The task is to find which of 12 crystals that contain tin has a transverse speed of sound of 1.55 km/s, to within 0.10 km/s. The transverse speed of sound is calculated for one candidate at a time with PET-OMat-S+D3(BJ) in UPET. For each candidate, the volume per atom from previous calculations is tabulated below.

\begin{tabular}{lrr}
\hline
candidate & structure & volume per atom (Å³) \\
\hline
Mg4SiGeSn2N8 & P1 & 12.55 \\
Si3Ge6Sn5 & R3m & 26.53 \\
Mg2SiSnN4 & Pc & 12.20 \\
Si2Ge3SnN8 & Pm & 12.38 \\
Hf2AgIrSn2 & R3m & 21.43 \\
Mg3SiSn2N6 & P31m & 12.81 \\
Mg3Si2SnN6 & P31m & 11.70 \\
Ga2CdSnAs4 & I-42m & 25.56 \\
TiSi8SnC10 & R3m & 11.07 \\
Cs2SnBr6 & Fm-3m & 36.18 \\
Cs4SnPb3Br12 & Im-3m & 41.12 \\
TiSnS4 & Imma & 21.03 \\
\hline
\end{tabular}

Among crystals that contain tin, a larger volume per atom has generally gone with a lower transverse speed of sound in earlier results, and the search is steered accordingly. First candidate: Mg2SiSnN4, giving a transverse speed of sound of 3.99 km/s. Being too high, this points towards a larger volume per atom. The candidate Si3Ge6Sn5, with a volume per atom of 26.53 Å³, gives 2.57 km/s. From the last two results, a linear estimate puts the target at a volume per atom of roughly 36.82 Å³. Among those left, Cs2SnBr6 is nearest with 36.18 Å³. It yielded 1.12 km/s. Search closed after three runs. On the results to date and the rule used to guide the search, the required crystal should have a volume per atom between 26.53 Å³ and 36.18 Å³. None of the candidates not yet tried falls within that range. The nearest result was that of Cs2SnBr6, at 1.12 km/s.